## Screening crystals that contain phosphorus by density of states near the Fermi level

I searched 11 crystals that contain phosphorus for a density of states near the Fermi level of 0.601 states/eV per atom, allowing 0.020 states/eV per atom. The calculations were made with LDA in PySCF 2.15.1, one candidate after another. The structures were not relaxed in these calculations but had been relaxed with PBEsol before.

The mean atomic mass is already known for every candidate and is listed below:

```
candidate,structure,mean atomic mass (u)
BP,WC type,21
CeIr2P2,P4/nmm,117
ZrCu2P2,P-3m1,56
NbAuP2,R-3m,88
NbAgP2,R-3m,66
BP,rock salt,21
Al3InP4,Pm-3m,40
BP,NiAs type,21
YbGeP2,P3m1,77
InBAsP,P3m1,58
AlSb4As3P2,I-4m2,80
```

For crystals that contain phosphorus, earlier results indicate that the density of states near the Fermi level is mostly higher where the mean atomic mass is higher. The choice of candidates followed this.

1. For InBAsP, the first candidate, the result was 0.080 states/eV per atom.
2. As the value was too low, I moved to CeIr2P2, whose mean atomic mass of 117 u is higher. It gave 0.608 states/eV per atom.

That result identifies the crystal I was looking for, and no further candidates were examined.